# Locating a desired minimum optical phonon frequency among crystals of three elements

Which of 10 crystals of three elements comes to a minimum optical phonon frequency of 117 cm⁻¹, within 4 cm⁻¹? Calculations with revPBE+D3 in SIESTA 5.4.2, made one candidate at a time, answer this.

The search draws on the known mean atomic mass of each candidate, given in this table.

| candidate | structure | mean atomic mass (u) |
|---|---|---|
| MgZnO2 | Pmn2_1 | 30 |
| Zn2CdTe3 | C222_1 | 104 |
| AlGaO3 | R3c | 29 |
| Zn2SeS | P-4m2 | 60 |
| Cd2AsI | P3m1 | 107 |
| MgSiAs2 | I-42d | 51 |
| InCuSe2 | I-42d | 84 |
| Ga2TeSe | R3m | 87 |
| Al5BiP4 | I-4 | 47 |
| Al5SbP4 | I-4 | 38 |

The choice was guided by earlier results for crystals of three elements, in which a higher mean atomic mass mostly came with a lower minimum optical phonon frequency.

A first calculation for MgSiAs2 gave 78 cm⁻¹.

To bring the value up, I chose AlGaO3, whose mean atomic mass is lower at 29 u. Its result was 183 cm⁻¹.

I estimated the required mean atomic mass at about 43 u with a straight line through the last two points. Al5BiP4, at 47 u, was the closest match left and gave 100 cm⁻¹.

A straight line through the last two results put the target at a mean atomic mass of about 43 u. Of the remaining candidates, Al5SbP4 came nearest (38 u) and gave 119 cm⁻¹.

With this result inside the tolerance, this crystal is the one sought, found after four runs.